# Screening crystals of three elements for a required band gap

Using PBEsol+D3(BJ) in GPAW 26.7.0, we calculate the band gap of 12 crystals of three elements one by one until we find a value within 0.10 eV of 0.54 eV. Before these calculations, all structures had been relaxed with HSE06+D3.

The mean atomic mass is already known for every candidate and is listed below.

```
candidate  structure  mean atomic mass (u)
In2TeSe        P-3m1                   109
ZnH6C2        P2_1/c                    11
TeH3C4        P2_1/c                    22
Te6H2C7          P-1                    57
H2C7S6           P-1                    19
AlIn3Se4          P1                    86
InGeTe3          R-3                   114
H3SeC4        P2_1/c                    16
In8Se5S3          Cm                    88
CuC2N3          Cmcm                    22
H3C4S         P2_1/c                    10
H3C4O         P2_1/c                     8
```

Earlier results for crystals of three elements show that those with a higher mean atomic mass mostly have a smaller band gap. We use this to guide the choice of the next candidate.

Run 1: ZnH6C2, giving 4.22 eV.

Too high. We move to a crystal with a higher mean atomic mass, namely InGeTe3 (114 u), which gives 0.49 eV.

This crystal meets the target of 0.54 eV within the tolerance, so it is the one we were looking for, found after two runs.